This page records a search for the biaxial strain in the (0001) plane that brings the mean nearest-neighbour distance of NiCu (R-3m) to 2.456 Å (tolerance 0.004 Å), using EAM as implemented in LAMMPS. Results can be obtained at -3.6, -2.4, -1.2 and 0 %, but not at intermediate or further settings.

The search begins at -3.6 %, where the result is 2.426 Å. The result up to this point is too low. Given that stretching a crystal usually moves its atoms apart, the setting -2.4 % is taken next, and it gives 2.456 Å. As this lies within the tolerance around the target value, 2.456 Å, the search stops here after two runs.